The task is to find which of 9 crystals of three elements has a minimum direct gap of 1.91 eV, within 0.08 eV. The minimum direct gap is calculated for one candidate at a time with PBEsol in CP2K 2026.2. We did not relax the structures with the same method: that step was done with LDA.

The following table gives the known mean atomic mass of each candidate.

| candidate | structure | mean atomic mass (u) |
|---|---|---|
| WMoO6 | P6/mmm | 47 |
| MgZn2S3 | Cc | 42 |
| Al2Ga3P5 | Cm | 42 |
| ZnSnO3 | R-3 | 46 |
| LiNbO3 | R3c | 30 |
| Ta3NbO10 | Pm | 57 |
| Ta3SbO10 | Pmm2 | 59 |
| Sr2CaF6 | P-3m1 | 37 |
| MgZnSe2 | P6_3mc | 62 |

Among crystals of three elements, a higher mean atomic mass has mostly gone with a smaller minimum direct gap in earlier results, and the search uses this to choose the next candidate.

1. The search begins with Sr2CaF6, whose minimum direct gap is 7.20 eV.
2. The target lies below this result, so the search continues with MgZnSe2, which has a higher mean atomic mass of 62 u. It yields 1.56 eV.
3. From a straight line through the last two points, the target should lie near a mean atomic mass of 60 u. Among the remaining candidates, Ta3SbO10 (59 u) is closest, and it yields 1.98 eV.

That settles it after three runs: this crystal is the one we were looking for.